We search 10 crystals that contain aluminium for one with a shear modulus of 86.02 GPa, within 3.00 GPa, and calculate each candidate in turn with PBEsol in VASP 6.6.1. Earlier calculations give the volume per atom for every candidate, as the following table shows.

| candidate | volume per atom (Å³) |
|---|---|
| Al3Ga3Sb2As3P (Cm) | 24.2 |
| LaScAl4 (F-43m) | 20.0 |
| Al3NiCu (P-3m1) | 14.0 |
| AlGa4N5 (I-4) | 11.2 |
| Al4Sb2AsP (Pm) | 25.3 |
| AlInS3 (R-3) | 19.4 |
| Al3GaIn2As3P3 (Cm) | 23.2 |
| AlN (P4_2/mnm) | 10.9 |
| Al2Cu2S3O (Pm) | 14.9 |
| Y2ScAlN4 (C2/m) | 12.1 |

Earlier results for crystals that contain aluminium suggest a rule of thumb. If the volume per atom is larger, the shear modulus is mostly lower, and this steers the search.

We begin with Al4Sb2AsP and obtain a shear modulus of 34.57 GPa.

We need a higher result, so we take Al2Cu2S3O, with a smaller volume per atom of 14.9 Å³. The calculation gives 36.52 GPa.

The value falls short, and AlN (volume per atom 10.9 Å³, which is smaller) comes next, giving 96.88 GPa.

Fitting a straight line to the last two results gives about 11.6 Å³ for the volume per atom. The closest candidate left is AlGa4N5 (11.2 Å³), which yields 109.11 GPa.

The result for AlGa4N5 runs against the rule of thumb, so other factors besides the volume per atom play a part. We need a lower result, so we take Al3NiCu, with a larger volume per atom of 14.0 Å³. The calculation gives 86.38 GPa.

The search therefore ends with this crystal as the one we are looking for.